Finding the share of S replaced by Se at which SnS2 (CdI2 type) reaches a target lattice parameter c

The task is to find the share of S replaced by Se at which SnS2 (CdI2 type) has a lattice parameter c of 5.732 Å, to within 0.010 Å. Each run uses PBE+D3(BJ) in CP2K. Runs can only be done at 0, 16.7, 66.7, 83.3 and 100 %. Nothing in between is available.

The search begins at 83.3 %, with a result of 5.915 Å. The value is above the target. To find the direction, a second run is made at 66.7 %, giving 5.882 Å.

The last step went the right way but not far enough, so the next run is at 0 %. It gives 5.677 Å. From a linear estimate through the last two points, the target lies near 18 %. The closest available setting, 16.7 %, yields 5.738 Å. The target of 5.732 Å is met within the tolerance, and the search finishes after four runs.